Locating the strain along [100] under uniaxial stress at which Al2Ga2BiAs3 (Pm) attains a target mean nearest-neighbour distance

At which strain along [100] under uniaxial stress does Al2Ga2BiAs3 (Pm) attain a mean nearest-neighbour distance of 2.5177 Å (tolerance 0.0006 Å)? This is addressed with PBE calculations performed in Quantum ESPRESSO 7.5. Calculations are available only at the following settings: -1, -0.5, 0, +0.5 and +1 %.

The search starts at 0 %, giving 2.5223 Å.

It is known that stretching a crystal usually moves its atoms apart. As the value so far is too high, the search moves to −0.5 %, which gives 2.5189 Å.

Since the previous step was too small, the next setting is −1 %, with 2.5158 Å.

The search ends without a match. Adjacent settings −1 % and −0.5 % bracket the target of 2.5177 Å, yet both results fall outside the tolerance. The nearest result is 2.5189 Å, from −0.5 %, and a straight line between the two reaches the target near −0.69 %.